Which biaxial strain in the (001) plane brings the volume per atom of W3MoSi8 (C2/m) to 13.892 Å³, within 0.070 Å³, can be answered with PBEsol calculations in VASP, and that is what was done here. Keep in mind that the available settings are limited to -1.5, 0, +1.5 and +3 %.

A first calculation at 0 % comes out at 13.357 Å³.
Because stretching a crystal usually gives it more volume, a result that is too low points toward +3 %. Running that setting gives 14.014 Å³.
The target is bracketed by the runs at 0 % and +3 %. Trying +1.5 %, which lies between the two, gives 13.684 Å³.
The target of 13.892 Å³ lies between the results for +1.5 % and +3 %, which are neighbouring settings, but neither result is within the tolerance. The closest is +3 % at 14.014 Å³, and a straight line between the two results would reach the target at about +2.4 %.